**Screening crystals of space group R3m that contain oxygen for a target density**

This search targets a density of 4.74 g/cm³, within 0.06 g/cm³, among 9 crystals of space group R3m that contain oxygen. Each candidate is calculated separately with r2SCAN in the unnamed code. Known values of mean atomic mass for the candidates are as follows.

```
candidate    mean atomic mass (u)
MgZn3SiSnO8                 35.37
VGa3O7                      33.83
TiZnCO                      35.31
InCuO2                      52.59
LiAgO                       43.60
RbClO3                      33.78
MgZn3O4                     35.56
AlSbO3                      39.35
ZrTiSn2O6                   47.25
```

Among crystals of space group R3m that contain oxygen, previous calculations indicate that those with a higher mean atomic mass tend to have a higher density. The search uses this trend. Starting with MgZn3O4, we obtain a density of 5.00 g/cm³. To lower the result, the search moves to a lower mean atomic mass with RbClO3 (33.78 u), which gives 3.24 g/cm³. A straight line through the last two results puts the target at a mean atomic mass of about 35.30 u. Of the remaining candidates, TiZnCO comes nearest (35.31 u) and gives 4.73 g/cm³. With the target of 4.74 g/cm³ met, this crystal is the one sought, found after three runs.